# Films with (010) faces: screening by ionisation energy

This entry looks for an ionisation energy of 7.55 eV, to within 0.10 eV, among 9 films with (010) faces, calculating one candidate at a time with HSEsol in VASP. Structures were relaxed beforehand with HSE06. The table below collects the band gap of each candidate, known from previous calculations.

```
candidate       crystal structure    film  band gap (eV)
Al4Sb2AsP(010)                 Cm   8.3 Å           1.53
Al4GaAsP4(010)                 Cm   7.8 Å           1.95
NbAlO4(010)              P2_12_12   7.4 Å           3.85
Sr2MgSb2(010)              Cmc2_1   8.8 Å           1.33
InAlN2(010)                Pna2_1  13.3 Å           2.47
Mg6Se5S(010)                 C2/m  11.5 Å           2.10
Ga2O3(010)                   Pbcn  10.0 Å           2.64
KTlO(010)                    C2/m   3.6 Å           2.53
CaAl2O4(010)               P2_1/m   7.5 Å           5.37
```

Previous data on films with (010) faces link a larger band gap to a higher ionisation energy in most cases, and that steers which candidate comes next.

A first calculation on Al4GaAsP4(010) returns 6.12 eV. Too low. Next is NbAlO4(010), which has a larger band gap (3.85 eV), giving 7.55 eV. That matches the target within tolerance, and the search ends with this crystal.